Which biaxial strain in its plane gives BiSbSe3 (single layer) a band gap of 1.013 eV, to a tolerance of 0.020 eV? Runs with r2SCAN in VASP settle the question. Results can be obtained at -1.2, 0, +1.2 and +2.4 % and at no other setting.

The initial run is made at 0 % and gives 0.910 eV. The result lies below the target. To learn which way to go, a second calculation is made at +1.2 %, giving 0.803 eV.

From the last two runs, a linear estimate puts the target at about -1.2 %. At -1.2 %, the nearest setting to this, the result is 1.025 eV. This falls within the tolerance of the target, so the search ends.

The following table gives every run, in the sequence in which it was performed.

| strain (%) | band gap (eV) |
|---|---|
| 0 | 0.910 |
| 1.2 | 0.803 |
| -1.2 | 1.025 |